With PBE in VASP 6.6.1, the volume per atom of 12 crystals that contain vanadium is calculated in turn to find one within 0.3 Å³ of 9.0 Å³. For all candidates the mean atomic mass is known beforehand:

```json
[
  {"candidate": "Dy2V5Rh3 (Ibam)", "mean atomic mass (u)": 88.84},
  {"candidate": "ScVB4 (Pmmm)", "mean atomic mass (u)": 23.19},
  {"candidate": "VCo2Ni (R-3m)", "mean atomic mass (u)": 56.88},
  {"candidate": "VNiF (R3m)", "mean atomic mass (u)": 42.88},
  {"candidate": "Hf2V3Ru (P6_3/mmc)", "mean atomic mass (u)": 101.81},
  {"candidate": "TaV4FeO12 (Cmmm)", "mean atomic mass (u)": 35.14},
  {"candidate": "V9Mn3B8 (P2/m)", "mean atomic mass (u)": 35.49},
  {"candidate": "V2Cr2BP2 (P-62m)", "mean atomic mass (u)": 39.80},
  {"candidate": "TaV3C4 (P-6m2)", "mean atomic mass (u)": 47.73},
  {"candidate": "VPt2Si3 (Pmc2_1)", "mean atomic mass (u)": 87.56},
  {"candidate": "VCd7Ge (Cmmm)", "mean atomic mass (u)": 101.16},
  {"candidate": "V3MnP3 (C2/m)", "mean atomic mass (u)": 42.96}
]
```

The choice is guided by earlier results for crystals that contain vanadium: where the mean atomic mass is higher, the volume per atom is mostly larger as well. Calculated first, VCd7Ge gives 21.8 Å³. This is more than the target, which points toward a lower mean atomic mass. TaV4FeO12, with 35.14 u, gives 10.4 Å³. A straight line through the last two results puts the target at a mean atomic mass of about 27.03 u. Of the crystals left, ScVB4 comes nearest (23.19 u), and it gives 8.8 Å³. This crystal is the one looked for, found after three runs.